We want the biaxial strain in the (0001) plane at which Ga5InSbAs5 (P3m1) has a density of 5.411 g/cm³, give or take 0.020 g/cm³. To find it we run GFN1-xTB calculations with tblite 0.8.0. Now, runs can be done at -2.4, -1.2, 0, +1.2 and +2.4 %, but not at any other setting.

The first run is at 0 %, and it comes out at 5.311 g/cm³. The value so far is too low, and since stretching a crystal usually lowers its density, the next setting to try is -1.2 %, which gives 5.404 g/cm³. So we have hit the target of 5.411 g/cm³ within the tolerance, and it took two runs in total.